Looking for the biaxial strain in the (001) plane that gives LaPd3 (Cu3Au type) the wanted volume per atom

Goal for LaPd3 (Cu3Au type): find the biaxial strain in the (001) plane at which its volume per atom reaches 17.530 Å³, within 0.030 Å³. We calculate this with PBEsol in VASP 6.6.1. The available settings are limited to -3, -2, -1 and 0 %, and the answer must be sought among these.

At 0 % the first run comes out at 17.872 Å³. The value so far is too high. Since stretching a crystal usually gives it more volume, the next run uses -1 %, which gives 17.696 Å³. From a straight line through the two latest results, the target should be near -1.9 %. At -2 %, the closest option, the result is 17.517 Å³. That is within the tolerance, so the search stops here after three runs.

For the record, every run described so far is listed below in the order it was done.

```
strain (%)	volume per atom (Å³)
0	17.872
-1	17.696
-2	17.517
```